Aim: to find the share of In replaced by Al at which the in-plane Young's modulus of In6TeSe3S2 (single layer) reaches 50.1 N/m, within 0.8 N/m. Method: PBEsol calculations in the unnamed code. Only the settings 0, 16.7, 66.7, 83.3 and 100 % are available for the calculations.

First setting: 83.3 %. Result: 66.1 N/m.

Too high. To learn which direction lowers it, the next run is at 66.7 %, which gives 61.6 N/m.

A straight line through the last two runs reaches the target at about 24 %. The nearest available setting is 16.7 %, which gives 52.2 N/m.

The last two runs, joined by a straight line, place the target at about 6 %. At 0 %, the nearest setting available, the result is 50.1 N/m.

This meets the target of 50.1 N/m within the tolerance, and the search stops here.